Exercise: which of 9 crystals that contain scandium has a band gap of 4.028 eV, within 0.200 eV? The band gap is calculated with PBEsol in Quantum ESPRESSO 7.5, one candidate at a time. Start from formation energy, known for each candidate from earlier calculations.

| candidate | structure | formation energy (eV/atom) |
|---|---|---|
| Sc2AgSiN4 | P-6m2 | -0.873 |
| Sc3Cu2AuSi3 | Amm2 | -0.769 |
| YSc3AlInN6 | Cm | -1.473 |
| LaScNb2O8 | I-4 | -3.127 |
| Y2ScAl2In3N8 | Pm | -0.891 |
| LaScO3 | C2/c | -3.605 |
| Sc2Ge2O7 | C2/c | -2.624 |
| ScPd3 | Cu3Au type | -0.868 |
| LaScPbO4 | I4mm | -2.807 |

Earlier results for crystals that contain scandium show formation energy and band gap mostly moving in opposite directions: a higher formation energy, a smaller band gap. The next candidate is chosen accordingly.

The search begins with YSc3AlInN6, giving 0.820 eV.

Too low, so the next pick has a lower formation energy: LaScO3, -3.605 eV/atom, giving 3.999 eV.

This is the one looked for. It agrees with 4.028 eV within the tolerance.